**Finding the share of Ga replaced by Al that gives Ga2AsP (P2_1/m) a chosen density**

For Ga2AsP (P2_1/m), we look for the share of Ga replaced by Al that gives a density of 4.212 g/cm³ within 0.080 g/cm³. The density is calculated with HSE06, using the unnamed code. The available settings are 0, 25, 62.5, 75 and 100 %. Values between them cannot be run.

We start at 62.5 %. The result is 3.588 g/cm³. The value is below the target. With only one run we cannot tell which way to move, so we try 0 %. The result is 4.653 g/cm³. A straight line through the last two runs reaches the target at about 26 %. The nearest available setting is 25 %, and it gives 4.224 g/cm³. This is within the tolerance, so the search ends.